# Tuning the uniaxial stress of AlGa2N3 (Immm) by strain along [001] under uniaxial stress

Goal: a uniaxial stress of 4.134 GPa (within 0.500 GPa) for AlGa2N3 (Immm), reached by changing the strain along [001] under uniaxial stress. Calculations were done with r2SCAN in VASP. Runs were only possible at -1, -0.5, +0.5 and +1 %.

The search began at -1 %. The result was -4.742 GPa. Because more stretching needs more tensile stress and the last result was too low, the next setting followed directly: +0.5 %. Its run gave 2.248 GPa. Drawing a straight line through the last two results put the target near +0.90 %. The closest setting we could use was +1 %. It gave 4.392 GPa. The value was within the tolerance, so we stopped after three runs.

All runs described above are listed below in the order in which they were made.

| strain (%) | uniaxial stress (GPa) |
|---|---|
| -1 | -4.742 |
| 0.5 | 2.248 |
| 1 | 4.392 |